**Which of the films that contain cadmium reaches a target ionisation energy**

To identify which of 8 films that contain cadmium has an ionisation energy of 5.312 eV within 0.050 eV, we calculate the candidates one at a time with optB86b-vdW in VASP. A relaxation with PBEsol provides the crystal structures used here.

Earlier calculations report the band gap of all candidates, and the table below summarises these values.

```
candidate,crystal structure,film,band gap (eV)
ZnCd4Se2S3(100),Imm2,8.2 Å,1.640
Cd2SeS(11-20),P3m1,8.4 Å,1.704
HgCdTe2(11-20),P3m1,9.2 Å,1.130
MgCd2S3(11-20),P3m1,4.1 Å,2.465
CdPbSeS(11-20),R3m,6.1 Å,2.035
CaCd2Sb2(10-11),P-3m1,14.2 Å,0.430
CdPbTe2(11-20),R-3m,8.8 Å,0.518
ZnCdSeS(11-20),R3m,12.0 Å,1.432
```

Among films that contain cadmium, a larger band gap mostly goes with a higher ionisation energy in earlier results. We use this trend to choose the next candidate. For MgCd2S3(11-20), the first candidate, we obtain an ionisation energy of 6.309 eV. The value exceeds the target, and we choose ZnCdSeS(11-20), whose band gap is smaller at 1.432 eV. It gives 5.774 eV. A linear estimate from the last two points suggests a band gap near 0.540 eV. The closest remaining candidate is CdPbTe2(11-20), at 0.518 eV, giving 4.858 eV. The last two results place the target at a band gap of about 0.971 eV on a straight line. Nearest among the remaining crystals is HgCdTe2(11-20) (1.130 eV), which gave 5.305 eV. This crystal is the one sought, and the search ends.